Among 10 elemental crystals, a crystal is sought whose product of resistivity and mean free path lies within 0.2 ×10⁻¹⁶ Ω m² of 9.6 ×10⁻¹⁶ Ω m². The product of resistivity and mean free path is obtained candidate by candidate from r2SCAN+rVV10 calculations in VASP.

The table below records the Fermi velocity of the candidates, taken from earlier calculations.

| candidate | structure | mean Fermi velocity (×10⁵ m/s) |
|---|---|---|
| Ta | bcc | 6.22 |
| Ru | fcc | 7.11 |
| Pb | fcc | 14.80 |
| Ag | fcc | 14.78 |
| Fe | bcc | 4.43 |
| V | bcc | 4.17 |
| W | bcc | 8.62 |
| Li | fcc | 8.77 |
| Mo | bcc | 8.36 |
| Au | fcc | 14.26 |

Within elemental crystals, earlier results suggest that the product of resistivity and mean free path is mostly larger where the Fermi velocity is higher. The candidates are chosen with this in mind.

The first candidate is Fe, whose product of resistivity and mean free path comes out as 6.6 ×10⁻¹⁶ Ω m². The last result is too low, so a crystal with a higher Fermi velocity was taken next: Li, with a Fermi velocity of 8.77 ×10⁵ m/s. It gave 9.6 ×10⁻¹⁶ Ω m². This crystal is therefore the one sought, and the search is concluded after two runs.